Which of the crystals of space group Imm2 has the required maximum zone-centre phonon frequency without LO shift

Among 9 crystals of space group Imm2, we want the one whose maximum zone-centre phonon frequency without LO shift lies within 10.0 cm⁻¹ of 662.3 cm⁻¹. We calculate the maximum zone-centre phonon frequency without LO shift for one candidate at a time with MACE-MPA-0, using MACE. For each candidate we already have the mean nearest-neighbour distance from previous calculations, as listed here:

| candidate | mean nearest-neighbour distance (Å) |
|---|---|
| Mg2Zn2CdS5 | 2.43 |
| AlBi3O6 | 2.09 |
| SrZrAl2O6 | 1.98 |
| CaMgCuO3 | 2.00 |
| GaSbTe2Se | 2.97 |
| Al7CoW4 | 2.61 |
| NbWMoSi6 | 2.62 |
| NbPtSe2S2 | 2.45 |
| Ti3Al8Mo | 2.70 |

Earlier results for crystals of space group Imm2 show that those with a larger mean nearest-neighbour distance mostly have a lower maximum zone-centre phonon frequency without LO shift. We use this to guide the choice of the next candidate. We start with SrZrAl2O6. It gives 746.6 cm⁻¹. That is above the target, so the next candidate should have a larger mean nearest-neighbour distance: AlBi3O6, whose mean nearest-neighbour distance is 2.09 Å. It gives 615.4 cm⁻¹. According to a straight line through the two most recent results, the target corresponds to a mean nearest-neighbour distance of about 2.05 Å. The candidate closest to this value is CaMgCuO3, with 2.00 Å, and it produces 668.4 cm⁻¹. That result is within the tolerance, so this crystal is the one sought.